Task: find the pressure at which the volume per atom of ZrTiGe2O6 (I4mm) reaches 11.9 Å³, within 0.1 Å³. Calculations use PBEsol in GPAW 26.7.0. The calculations cover 0, 5, 10 and 15 GPa. No other settings are available.

The first run is at 0 GPa. It gives 13.1 Å³.

Current result: too high. From physics, pressure lowers the volume per atom. So the search moves to 10 GPa. Result: 11.9 Å³.

This is within the tolerance. The search ends after two runs.